One candidate at a time, PBE calculations in Quantum ESPRESSO give the band gap of 10 crystals of three elements until one reaches 3.06 eV, within 0.20 eV. Before these calculations, all structures had been relaxed with PBEsol.

The mean atomic mass is already known for every candidate:

```
candidate,mean atomic mass (u)
Zr2TaP3 (I4/mmm),76
AlB2N3 (I-4m2),15
Ni6Si5Ge (Pmm2),47
RuPbO3 (cubic perovskite),71
Sr2TeS (P4/mmm),84
Ti5Al2C3 (R-3m),33
CoAgB2 (Amm2),47
Si3GeO8 (P-4),24
SiGeO4 (C2),27
ScInO3 (C2/m),42
```

The choice rests on earlier results for crystals of three elements. There, the band gap is mostly smaller where the mean atomic mass is higher.

Starting with Ni6Si5Ge gives 0.00 eV.

To bring the value up, the next candidate has a lower mean atomic mass: AlB2N3 (15 u). It returns 3.20 eV.

That matches 3.06 eV within the tolerance, so this is the crystal.